This section searches 10 crystals that contain zinc for a Fermi velocity of 2.9 ×10⁵ m/s within 0.3 ×10⁵ m/s, calculating one candidate after another with BLYP in SIESTA. For each candidate, the mean nearest-neighbour distance is available from earlier calculations. The values are these:

| candidate | structure | mean nearest-neighbour distance (Å) |
|---|---|---|
| Ca2ZnPt | Amm2 | 2.8814 |
| BaZn | CsCl type | 3.5193 |
| La2ZnAu | P4/mmm | 3.3125 |
| ZnCu | Pmma | 2.5934 |
| La2ZnAg | P4/mmm | 3.3218 |
| La2ZnPt | P4/mmm | 3.2490 |
| La2ZnPd | P4/mmm | 3.2679 |
| La2ZnRh | P4/mmm | 3.2129 |
| MgZn | Pmma | 2.8404 |
| Y2ZnPt | P4/mmm | 3.0702 |

In earlier results for crystals that contain zinc, the Fermi velocity mostly falls as the mean nearest-neighbour distance rises: a larger mean nearest-neighbour distance goes with a lower Fermi velocity. The candidates are chosen accordingly.

Run 1: MgZn, 9.7 ×10⁵ m/s.

The result exceeds the target. The next candidate has a larger mean nearest-neighbour distance: La2ZnAg (3.3218 Å), giving 2.9 ×10⁵ m/s.

This crystal is the one sought, and the search ends after two runs.